Finding the biaxial strain in the (111) plane that gives MnCo (CsCl type) a chosen maximum atomic spin moment

The aim is to find the biaxial strain in the (111) plane at which MnCo (CsCl type) has a maximum atomic spin moment of 2.497 μB, within 0.008 μB. The runs were made with LDA in GPAW 26.7.0. Before these calculations, the structures were relaxed with PBEsol. For this question the available settings are -3, -1.5, 0, +1.5 and +3 %. No other values can be computed.

The first run, at 0 %, gives 2.520 μB. This is too high. With only one run, the direction is not yet known, so a second run is made at +3 %. It gives 2.599 μB. A linear estimate from the last two results places the target near -0.9 %, so the next run is at -1.5 %, the closest setting. It gives 2.479 μB. The search ends without a match. The target, 2.497 μB, lies between the results of the neighbouring settings -1.5 % and 0 %, and both miss it by more than the tolerance. The nearest is -1.5 % at 2.479 μB, and linear interpolation places the target near -0.8 %.